# Biaxial strain in the (0001) plane as a means of setting the maximum zone-centre phonon frequency without LO shift of CdSe (wurtzite)

The aim is to identify the biaxial strain in the (0001) plane for which CdSe (wurtzite) exhibits a maximum zone-centre phonon frequency without LO shift of 181.8 cm⁻¹ within 0.4 cm⁻¹. The calculations employ PET-MAD-S 1.6 as implemented in UPET 0.3.1. Calculations could be carried out only at -1.6, -0.8, 0, +0.8 and +1.6 %.

We begin at +1.6 %, which gives 180.1 cm⁻¹. A result that is too low at the outermost setting leaves only one direction open. The subsequent run therefore used +0.8 %, for which the value was 181.7 cm⁻¹. The result agrees with the target of 181.8 cm⁻¹ within the tolerance, which concludes the search.